The question is which of 10 crystals that contain thallium has a maximum zone-centre phonon frequency without LO shift of 109.37 cm⁻¹, within 20.00 cm⁻¹. I calculated the maximum zone-centre phonon frequency without LO shift for one candidate at a time, with PBE in VASP 6.6.1. I looked up the volume per atom for each candidate in earlier calculations. The table below lists them.

| candidate | structure | volume per atom (Å³) |
|---|---|---|
| TlHgCl3 | cubic perovskite | 30.3 |
| TlBr | zinc blende | 52.7 |
| TlI | zinc blende | 62.6 |
| TlF | zinc blende | 29.0 |
| Ti3TlC | Pm-3m | 15.5 |
| Tl2O3 | R-3c | 15.1 |
| LuTlO2 | R-3m | 16.7 |
| InTlAsP | Pmm2 | 29.1 |
| TlCl | zinc blende | 46.7 |
| MnTlNi2 | Heusler | 14.4 |

Earlier results for crystals that contain thallium show that those with a larger volume per atom mostly have a lower maximum zone-centre phonon frequency without LO shift. I used that to choose among the candidates.

InTlAsP came first. Its maximum zone-centre phonon frequency without LO shift is 275.13 cm⁻¹.

Too high, so I picked TlCl, whose volume per atom is larger at 46.7 Å³. Its result is 96.90 cm⁻¹.

With 96.90 cm⁻¹, TlCl is within the tolerance. The search ended after two runs.